For CdSe (wurtzite), which strain along [0001] under uniaxial stress gives a minimum direct gap of 0.510 eV? Within 0.007 eV is close enough. Calculations with PBEsol in VASP will tell. Only a fixed set of settings is allowed: 0, +1, +2 and +3 %.

At +1 %, the starting point, the value is 0.498 eV.

The result lies below the target, and one run gives no direction. So we also run at 0 %, which gives 0.531 eV.

The search ends without a match. Results for the neighbouring settings 0 % and +1 % bracket 0.510 eV, but neither is close enough. We keep +1 %, which gives 0.498 eV. A straight line between them meets the target near +0.6 %.